The question is which of 10 crystals that contain cobalt reaches a mean nearest-neighbour distance of 2.4647 Å, to within 0.0100 Å. Each candidate is calculated in turn using PBEsol in Quantum ESPRESSO.

Each candidate's mean atomic mass is known in advance and is given in the following table.

| candidate | structure | mean atomic mass (u) |
|---|---|---|
| Al3Co2Ni2 | R-3m | 45.2 |
| TiCo2 | cubic Laves | 55.2 |
| MgCo3O4 | C2/m | 33.1 |
| CoRu3Si8 | Pm-3m | 48.9 |
| CoNiPd2 | P2/m | 82.6 |
| FeCo3Ni3Pd2 | P31m | 69.1 |
| FeCoPd | Imm2 | 73.7 |
| CoNiPdPt | P2/m | 104.8 |
| GaCo4Ge3 | R3 | 65.4 |
| Co2Ni | P4/nmm | 58.9 |

The next candidate was chosen using a trend from earlier results for crystals that contain cobalt: a higher mean atomic mass mostly goes with a larger mean nearest-neighbour distance. For the first candidate, CoRu3Si8, the result is 2.3201 Å. The value lies below the target. The next candidate, FeCo3Ni3Pd2, has a higher mean atomic mass of 69.1 u and gives 2.4594 Å. The result matches the target of 2.4647 Å within the tolerance, so this crystal is the one sought.